Search over pressure for a chosen lattice parameter c of Ta2Co3Mo3 (Amm2)

This search looks for the pressure at which the lattice parameter c of Ta2Co3Mo3 (Amm2) equals 9.65 Å within 0.01 Å. Each run is an EAM calculation in LAMMPS. The available settings are 0, 2.5, 5, 7.5 and 10 GPa. I cannot run the calculation at any other value.

The run at 0 GPa comes first and gives 9.82 Å. So far the result has been too high. Pressure usually shortens the lattice parameters, which is why I chose 5 GPa for the next run. The result was 9.70 Å. From the last two runs, a linear estimate gives roughly 7.1 GPa. I use 7.5 GPa, as close as the settings allow, and get 9.65 Å. That is within the tolerance, so the search stops here.